Biaxial strain in the (001) plane as a handle on the mean nearest-neighbour distance of Ta5Ge3 (I4/mcm)

At which biaxial strain in the (001) plane does the mean nearest-neighbour distance of Ta5Ge3 (I4/mcm) come to 2.67 Å, within 0.01 Å? Calculations with PBEsol in Quantum ESPRESSO answer this. Keep in mind that calculations are possible at 0, +1.2, +2.4 and +3.6 % only.

Starting at 0 %, the result is 2.62 Å.

So far the result is too low, and it is known that stretching a crystal usually moves its atoms apart. The search therefore continues with +1.2 % and obtains 2.64 Å.

Right direction, but not far enough yet. A run at +2.4 % gives 2.65 Å.

Continuing in the same direction, a run at +3.6 % yields 2.67 Å.

This result lies within the tolerance, and the search ends here.

All the runs from this section are collected in the following table, in the order they were carried out.

| strain (%) | mean nearest-neighbour distance (Å) |
|---|---|
| 0 | 2.62 |
| 1.2 | 2.64 |
| 2.4 | 2.65 |
| 3.6 | 2.67 |